## Selection from films that contain zinc by ionisation energy

It was to be found which of 12 films that contain zinc reaches an ionisation energy of 4.61 eV, within 0.10 eV. For this, the candidates were calculated one at a time with PBE, using VASP 6.6.1.

The band gap of each candidate is known from earlier calculations and is listed below.

<table>
<tr><th>candidate</th><th>crystal structure</th><th>film</th><th>band gap (eV)</th></tr>
<tr><td>Zn6Cd2SeS7(11-20)</td><td>–</td><td>8 Å, Se at the surface</td><td>2.241</td></tr>
<tr><td>ZnSb(010)</td><td>Pbca</td><td>11.7 Å</td><td>0.371</td></tr>
<tr><td>ZnHgTeS(11-20)</td><td>R3m</td><td>6.5 Å</td><td>1.061</td></tr>
<tr><td>Zn4CdS5(100)</td><td>I-4m2</td><td>5.9 Å</td><td>2.012</td></tr>
<tr><td>Zn2SeS(11-20)</td><td>P3m1</td><td>3.9 Å</td><td>2.899</td></tr>
<tr><td>Ca4ZnO5(110)</td><td>I4/m</td><td>21.1 Å</td><td>2.294</td></tr>
<tr><td>ZnSe(110)</td><td>zinc blende</td><td>14.2 Å</td><td>1.580</td></tr>
<tr><td>ZnSiSb2(11-20)</td><td>P3m1</td><td>4.3 Å</td><td>0.779</td></tr>
<tr><td>Ca2Zn2SeS3(11-20)</td><td>P3m1</td><td>8.3 Å</td><td>2.368</td></tr>
<tr><td>ZnCdTe2(11-20)</td><td>R3m</td><td>4.5 Å</td><td>2.096</td></tr>
<tr><td>Ba3ZnP2S(110)</td><td>P4/mmm</td><td>13.2 Å</td><td>0.426</td></tr>
<tr><td>MgZn2HgO4(11-20)</td><td>P3m1</td><td>5.0 Å</td><td>1.209</td></tr>
</table>

Among films that contain zinc, earlier results indicate that the ionisation energy is mostly higher where the band gap is larger. This served as a guide in the search.

The first candidate taken was Ba3ZnP2S(110), and its ionisation energy came out as 3.32 eV.

Too low a result was obtained, and the next candidate, ZnSe(110), was picked for its larger band gap of 1.580 eV. Its result is 5.68 eV.

From a straight line through the last two results, a band gap of about 1.057 eV would be needed. ZnHgTeS(11-20), with 1.061 eV, is the closest of those left and gave 5.47 eV.

To bring the result down, ZnSiSb2(11-20) was taken next, as its band gap of 0.779 eV is smaller. It gave 5.06 eV.

No crystal meeting the criteria was identified in four runs. A band gap in the range 0.426 eV to 0.779 eV is indicated by the results and by the rule used for the search, but no candidate that has not yet been tried lies in that range. The best result, 5.06 eV, was obtained for ZnSiSb2(11-20).